Which of 16 crystals that contain aluminium has a mean nearest-neighbour distance of 2.5225 Å, within 0.0300 Å? Each candidate is calculated in turn. The calculations use SevenNet-0+D3(BJ) in SevenNet.

Known values of the mean atomic mass for the candidates are these.

```json
[
  {"candidate": "La2TaAlO7", "structure": "Cmmm", "mean atomic mass (u)": 54.3},
  {"candidate": "AlInAs2", "structure": "R3m", "mean atomic mass (u)": 72.9},
  {"candidate": "AlGa2Sb3", "structure": "P3m1", "mean atomic mass (u)": 88.6},
  {"candidate": "AlGaS3", "structure": "Cm", "mean atomic mass (u)": 38.6},
  {"candidate": "AlHO2", "structure": "Cmc2_1", "mean atomic mass (u)": 15.0},
  {"candidate": "Al2O3", "structure": "R-3", "mean atomic mass (u)": 20.4},
  {"candidate": "YAl3N4", "structure": "Pm-3m", "mean atomic mass (u)": 28.2},
  {"candidate": "ScAlO3", "structure": "C2/m", "mean atomic mass (u)": 24.0},
  {"candidate": "Sc4AlN5", "structure": "C2/m", "mean atomic mass (u)": 27.7},
  {"candidate": "ScAl2GaN4", "structure": "P-42m", "mean atomic mass (u)": 28.1},
  {"candidate": "AlGaIn2As4", "structure": "R3m", "mean atomic mass (u)": 78.3},
  {"candidate": "Al3GaO6", "structure": "R32", "mean atomic mass (u)": 24.7},
  {"candidate": "AlGaIn2S6", "structure": "P-6m2", "mean atomic mass (u)": 51.9},
  {"candidate": "Ga3AlAs4", "structure": "P-43m", "mean atomic mass (u)": 67.0},
  {"candidate": "Al2CdSe4", "structure": "I-4", "mean atomic mass (u)": 68.9},
  {"candidate": "MgZnAl4O8", "structure": "F-43m", "mean atomic mass (u)": 23.3}
]
```

The candidates are crystals that contain aluminium. For such crystals that contain aluminium, earlier results link a higher mean atomic mass with a larger mean nearest-neighbour distance in most cases. The choice relies on this link.

ScAlO3 is calculated first. Its mean nearest-neighbour distance is 1.8330 Å. This lies below the target. The search moves to a higher mean atomic mass. The candidate is AlInAs2 (72.9 u), and it gives 2.5005 Å. This crystal is the one sought. The search ends.